Search over strain along [100] under uniaxial stress for TiWSi2 (Pm). Target volume per atom: 14.20 Å³ within 0.01 Å³. Each run is a PBEsol calculation in VASP. The available settings are -0.8, 0, +0.8 and +1.6 %. No others can be run.

First setting 0 %. The value comes out as 14.25 Å³.

The value so far is too high. It is known that stretching a crystal usually gives it more volume. So the next setting is −0.8 %. It gives 14.20 Å³.

This lies within the tolerance. The search ends.